Finding the biaxial strain in the (0001) plane that gives Li14P2N6O3 (P-3) a chosen in-plane stress

The task is to find the biaxial strain in the (0001) plane at which Li14P2N6O3 (P-3) has an in-plane stress of 2.8 GPa, within 0.5 GPa, using r2SCAN in VASP. Calculations are available only at -2.4, -1.2, +1.2 and +2.4 %.

The search starts at +2.4 %, which gives 4.7 GPa. +1.2 % comes next and gives 2.6 GPa. It was chosen because the value so far is too high and more stretching needs more tensile stress.

That lies close enough to the target of 2.8 GPa, and the search stops here. Between the runs, exactly 2.8 GPa corresponds to about +1.31 %.